**Tuning the volume per atom of TeO3 (R-3c) by pressure**

We searched for the pressure that brought the volume per atom of TeO3 (R-3c) to 11.667 Å³, to within 0.070 Å³, using PBE+D3(BJ) calculations in CP2K. Only a fixed set of settings was available for the simulations: 0, 5, 10 and 15 GPa.

The search began at 0 GPa, which gave 12.294 Å³. With the current value too high, the search drew on a basic fact: pressure lowers the volume per atom. Following it, the next run was made at 5 GPa and gave 11.691 Å³. The value was within the tolerance of the target, which ended the search after two runs.